# Selecting among crystals of space group R3m by Debye temperature

Which of 10 crystals of space group R3m has a Debye temperature of 160.89 K, within 10.00 K? To answer this, the Debye temperature is calculated for one candidate at a time with PET-OMat-S in UPET. The following table lists the mean nearest-neighbour distance of the candidates, drawn from calculations carried out earlier.

| candidate | mean nearest-neighbour distance (Å) |
|---|---|
| Mg3Cd2TeS4 | 2.53 |
| CoNi2Pd | 2.50 |
| Al7As3P4 | 2.40 |
| Mg4Cd4Se3S5 | 2.54 |
| Cd5Te4Se | 2.81 |
| Na3LiBrCl3 | 2.55 |
| Ga4In4Bi3SbAs4 | 2.60 |
| HfNb4C2N3 | 2.22 |
| Al5As4P | 2.45 |
| Al5As3P2 | 2.43 |

In earlier results for crystals of space group R3m, a lower Debye temperature was mostly found where the mean nearest-neighbour distance was larger. This relation, limited to crystals of space group R3m, is used to select candidates.

The first calculation, for Al5As4P, yields 405.70 K.

The value is too high. A crystal with a larger mean nearest-neighbour distance is taken next, Ga4In4Bi3SbAs4 (2.60 Å), and gives 208.77 K.

Since the result exceeds the target, Cd5Te4Se is chosen next for its larger mean nearest-neighbour distance of 2.81 Å. Its value is 160.64 K.

The crystal sought has therefore been found, after three runs.